Which share of Ga replaced by Al brings the volume per atom of Ga2TeS2 (I4_1md) to 26.06 Å³, within 0.03 Å³? Calculations with HSE06, done in VASP 6.6.1, settle this. The choice of setting is limited to 0, 25, 50, 75 and 100 %.

First run at 100 %. Result: 25.68 Å³. The value from the first run is too low. That run used an extreme setting, so only one direction is left. We take 75 % next. The result is 25.78 Å³.

The last two runs define a straight line. It meets the target near 5 %. The closest setting is 0 %, which gives 26.21 Å³. A linear estimate from the last two runs gives about 26 %. The run is made at 25 %, the nearest setting. Result: 26.08 Å³. This is within the tolerance. The search ends.

Each run described above appears in the table, in the order in which it was made.

| share replaced (%) | volume per atom (Å³) |
|---|---|
| 100 | 25.68 |
| 75 | 25.78 |
| 0 | 26.21 |
| 25 | 26.08 |